This search covers 10 crystals of space group I-4m2. The goal is a band gap of 2.0 eV, within 0.1 eV. Each candidate is calculated in turn with WC in FLEUR. Geometries were taken from a PBEsol relaxation done beforehand. Each candidate has a known mean atomic mass. These values are listed here.

| candidate | mean atomic mass (u) |
|---|---|
| VWC | 82.3 |
| AlGa2SbP2 | 58.4 |
| GeSnO4 | 42.6 |
| Hg3Te2Se | 156.0 |
| Sc2AlN3 | 26.5 |
| Al3SbP2 | 44.1 |
| ZnCd2Te2Se | 104.1 |
| GeBi2Te2Se2 | 129.1 |
| MgCd2S3 | 57.6 |
| AlGa2As3 | 65.2 |

The choice of candidate relies on earlier results for crystals of space group I-4m2. In those results, the band gap is mostly smaller where the mean atomic mass is higher.

1. First, GeBi2Te2Se2 is calculated. It gives 0.0 eV.
2. The value is too low. The next crystal, Sc2AlN3, has a lower mean atomic mass of 26.5 u. The result is 2.0 eV.

This crystal meets the target. No further candidates were checked.